The target is a volume per atom of 10.98 Å³ for TaNb2N3 (Amm2), with a tolerance of 0.01 Å³. We vary the strain along [010] under uniaxial stress and calculate each setting with MACE-MPA-0 in MACE. Keep in mind that calculations can be run only at 0, +1.5, +3 and +4.5 %, so the answer has to be one of these settings.

We start at 0 % and obtain 10.91 Å³. The result so far is too low, and stretching a crystal usually gives it more volume. On that basis the search continues with +1.5 %, which returns 10.98 Å³. That is close enough to the target of 10.98 Å³, and the search stops after two runs.